We seek, among 14 crystals that contain gallium, a crystal whose maximum zone-centre phonon frequency without LO shift is 327.74 cm⁻¹, to within 10.00 cm⁻¹. Candidates are calculated one after another with PBE in VASP 6.6.1. The bulk modulus of each candidate has been calculated before. The table that follows reports these results.

```
candidate    structure  bulk modulus (GPa)
Al5GaN6           P31m              190.49
Sc2GaInO6        P-3m1              153.32
Al4GaInSb6        P3m1               46.45
LaGaO3            R-3c              160.71
GaInAs2            R3m               53.12
YGaN2           P4/mmm              152.77
GaAgO2        P6_3/mmc              135.52
LiGa2Ru        Heusler              115.69
BaLaGaO4          I4mm              112.85
Al3GaP2N2           Pm              119.53
Li2AlGaO4         C2/m              132.26
Al2Ga2SbAs3        R3m               57.53
LiGa2Pd        Heusler               83.10
Ga4AsP3          P-43m               72.43
```

Among crystals that contain gallium, a higher bulk modulus has mostly gone with a higher maximum zone-centre phonon frequency without LO shift in earlier results. The search uses this to choose among the candidates.

A first calculation for GaAgO2 gives a maximum zone-centre phonon frequency without LO shift of 651.54 cm⁻¹.

The result exceeds the target. We therefore turn to Al4GaInSb6, whose bulk modulus of 46.45 GPa is lower. Its value is 314.22 cm⁻¹.

The last two results define a straight line. It reaches the target at a bulk modulus of roughly 50.02 GPa, so GaInAs2, at 53.12 GPa, is next. Its value is 234.65 cm⁻¹.

Contrary to the rule of thumb, GaInAs2 takes the result further from the target. Other factors besides the bulk modulus must play a part. We go on. The next candidate, LiGa2Pd, has a higher bulk modulus of 83.10 GPa, since the last result was too low. It gives 332.19 cm⁻¹.

This meets the target of 327.74 cm⁻¹ within the tolerance. The crystal sought has been found after four runs.